Calculations (PBE, Quantum ESPRESSO) are used to find at which strain along a shortest lattice vector under uniaxial stress the minimum direct gap of B2PN (single layer) equals 2.14 eV, to within 0.03 eV. Only the settings -1.6, -0.8, 0, +0.8 and +1.6 % are available for calculation.

Starting at 0 %, a value of 1.87 eV is found. This is too low. The direction is not known from one run, so a second run is made at +1.6 %. It gives 2.15 eV. This is within the tolerance, and the search ends. Interpolation between the runs puts the exact value of 2.14 eV at about +1.543 %.